This memo sets out a search among 14 crystals with the cubic perovskite structure for a maximum zone-centre phonon frequency without LO shift of 532.81 cm⁻¹ within 20.00 cm⁻¹, calculating one candidate at a time with PET-OMat-S in UPET.

Earlier calculations give the following values of volume per atom for the candidates.

```
candidate  volume per atom (Å³)
CaSnO3                    13.46
SrZrO3                    14.54
RbHgBr3                   36.03
CsCaF3                    19.24
BaTiO3                    13.12
YTiS3                     20.38
YCoS3                     17.92
BaSnO3                    14.70
KGeI3                     42.26
KTaO3                     13.06
MgSnO3                    13.05
SrSnO3                    13.91
MgCoO3                    10.05
LaTiO3                    12.41
```

Among crystals with the cubic perovskite structure, a larger volume per atom has generally gone with a lower maximum zone-centre phonon frequency without LO shift in earlier results, and the search is steered accordingly. The first calculation, for LaTiO3, yields 610.50 cm⁻¹. The value exceeds the target. We therefore moved to SrZrO3, whose volume per atom is larger at 14.54 Å³, and obtained 536.58 cm⁻¹. The target is met by SrZrO3, at 536.58 cm⁻¹. The search took two runs.